**Na3GdBr6 (R3): finding the strain along [0001] under uniaxial stress that gives a target volume per atom**

The aim is to find the strain along [0001] under uniaxial stress at which the volume per atom of Na3GdBr6 (R3) reaches 32.40 Å³, within 0.01 Å³. Calculations with PET-OMat-S in UPET 0.3.1 are used to answer this. Only the settings -0.75, 0, +0.75 and +1.5 % were available for the runs.

Starting from 0 %, the first result is 32.49 Å³. At this point the result is too high. It is known that stretching a crystal usually gives it more volume. This points the search toward -0.75 %, where the value is 32.40 Å³. That value is close enough to the target of 32.40 Å³, and no further runs are needed.